**Search over biaxial strain in the (100) plane for a chosen in-plane stress of CoNi2S4 (spinel)**

This search determined the biaxial strain in the (100) plane at which the in-plane stress of CoNi2S4 (spinel) equalled -3.8 GPa within 0.4 GPa, using PBE in GPAW 26.7.0. At no setting other than -2, -1, +1 and +2 % was a run possible.

The search began at +1 %, where the calculation gave 1.9 GPa. The value so far was too high. Since more stretching needs more tensile stress, the next run used -2 %, which gave -4.0 GPa. This was within the tolerance, and the search ended.